# Target net spin moment per atom: candidates among crystals that contain lanthanum

Using VASP with SCAN, we calculate the net spin moment per atom of 8 crystals that contain lanthanum one by one until one comes to 0.682 μB, within 0.020 μB. Structures used here come from earlier relaxations with PBE. Below is the density of states near the Fermi level of each candidate, as obtained in earlier calculations.

```
candidate         structure  DOS within 0.2 eV of the Fermi level (states/eV per atom)
LaMnPb2              I4/mmm                                                      0.530
LaFeSe3    cubic perovskite                                                      0.715
LaFeS3     cubic perovskite                                                      0.537
LaFeTe3    cubic perovskite                                                      1.204
LaTiAl2O6             P-3m1                                                      0.340
LaYTi2O6                 Pm                                                      0.172
LaV2AgO6             P4/mmm                                                      0.245
LaRuBi2O6                R3                                                      0.374
```

For crystals that contain lanthanum, earlier results link a higher density of states near the Fermi level to a larger net spin moment per atom in most cases. Candidates are picked with this in mind. The calculation for LaRuBi2O6, the first candidate, yields a net spin moment per atom of 0.100 μB. This is too low, so the next candidate has a higher density of states near the Fermi level: LaFeSe3, with 0.715 states/eV per atom. It gives 0.676 μB. That meets the target of 0.682 μB within the tolerance. The search ends here, after two runs.